To find a crystal among 12 crystals of space group C2/m with a mean nearest-neighbour distance of 2.871 Å to within 0.030 Å, sequential PBE calculations were carried out in VASP. The previously known mean atomic mass of the candidates is tabulated below.

<table>
<tr><th>candidate</th><th>mean atomic mass (u)</th></tr>
<tr><td>CoCu2Ag</td><td>73</td></tr>
<tr><td>AlIn3N4</td><td>53</td></tr>
<tr><td>WMoO6</td><td>47</td></tr>
<tr><td>Cr2CuS4</td><td>42</td></tr>
<tr><td>CoNiRuGe6</td><td>73</td></tr>
<tr><td>LiInO</td><td>46</td></tr>
<tr><td>Na4PdPtAs4</td><td>69</td></tr>
<tr><td>FeCo2Te4</td><td>98</td></tr>
<tr><td>Co2NiSn2S2</td><td>68</td></tr>
<tr><td>Sb4Te5Se</td><td>120</td></tr>
<tr><td>In2Au3Sn2</td><td>151</td></tr>
<tr><td>Mg3Zn2Cd3S8</td><td>50</td></tr>
</table>

Candidates were chosen according to earlier findings for crystals of space group C2/m, in which a higher mean atomic mass mostly accompanied a larger mean nearest-neighbour distance. The search started with WMoO6 and obtained 1.910 Å. The result fell short of the target, so a candidate with a higher mean atomic mass was calculated next. For In2Au3Sn2, with 151 u, the result was 2.866 Å. This crystal was therefore identified as the one sought, and the search ended after two runs.